The question here is which of 13 crystals that contain cadmium has a band gap of 0.67 eV, within 0.10 eV. We calculate the band gap one candidate at a time, with G0W0@PBE in VASP. The geometries going into these calculations come from a prior relaxation with PBEsol. The table below lists the mean atomic mass of each candidate, which is already known.

\begin{tabular}{lrr}
\hline
candidate & structure & mean atomic mass (u) \\
\hline
CdS & P3m1 & 72 \\
LiCdP & half-Heusler & 50 \\
CdF2 & rutile & 50 \\
MgZnCdO3 & P-3m1 & 42 \\
ZnCdSe2 & R3m & 84 \\
ZnCd2Se3 & P3m1 & 88 \\
Cd2SeS & P-4m2 & 84 \\
CsCdAs3O6 & R3 & 51 \\
CaZn2CdO4 & Amm2 & 43 \\
CdTe & P6\_422 & 120 \\
VCd2BO6 & R3 & 38 \\
MgCdSeS & Pmm2 & 62 \\
CdTe & P6\_222 & 120 \\
\hline
\end{tabular}

Previous results for crystals that contain cadmium show band gap mostly decreasing as mean atomic mass increases, so the candidates are chosen with that in mind.

First up is Cd2SeS. The calculation gives a band gap of 1.44 eV. That is too high, so we move to a crystal with a higher mean atomic mass: ZnCd2Se3, at 88 u. It gives 1.37 eV. Too high, so we pick a candidate with a higher mean atomic mass. CdTe (P6_422) has 120 u and gives 0.66 eV. This crystal meets the target within the tolerance. The search took three runs in total.